Among 12 crystals of space group R-3 that contain oxygen, we seek a longitudinal speed of sound of 7.664 km/s, within 0.100 km/s. Each trial is one CHGNet 0.3.0 calculation in the chgnet package.

Each candidate's mean atomic mass is available from the start:

| candidate | mean atomic mass (u) |
|---|---|
| Li2TaNbO6 | 38 |
| Mn3SeO6 | 34 |
| La2CdNiO6 | 54 |
| Mn3SO6 | 29 |
| Li2NbSbO6 | 32 |
| NaSbO3 | 39 |
| Sr3TeO6 | 49 |
| Na2TaOsO6 | 51 |
| TiNiO3 | 31 |
| Lu2O3 | 80 |
| Al2O3 | 20 |
| Li2NbVO6 | 25 |

For crystals of space group R-3 that contain oxygen, earlier results show that those with a higher mean atomic mass mostly have a lower longitudinal speed of sound, so the choice follows mean atomic mass.

First, Lu2O3. Its longitudinal speed of sound comes out as 4.717 km/s. The result is below the target, so we move to a lower mean atomic mass and take Sr3TeO6, at 49 u. Result: 5.281 km/s. To bring the value up, we choose a lower mean atomic mass. Al2O3 has 20 u and gives 8.945 km/s. This is too high, so a crystal with a higher mean atomic mass comes next: Mn3SeO6, with a mean atomic mass of 34 u. It gives 6.133 km/s. By a straight line through the last two points, the target needs a mean atomic mass near 26 u. Li2NbVO6, with 25 u, is closest among the rest and yields 7.661 km/s. Its value matches 7.664 km/s within the tolerance, so this is the crystal looked for.